The aim is to find the pressure at which CdS (zinc blende) has a density of 5.13 g/cm³, to within 0.03 g/cm³. Calculations use SevenNet-l3i5 in SevenNet. Calculations can be done at 0, 2, 4 and 8 GPa only, which sets the resolution of the answer.

The first run, at 4 GPa, gives 4.88 g/cm³.

The current result is too low, and pressure raises the density. The search accordingly continues with 8 GPa and obtains 5.13 g/cm³.

This is within the tolerance, so the search stops here.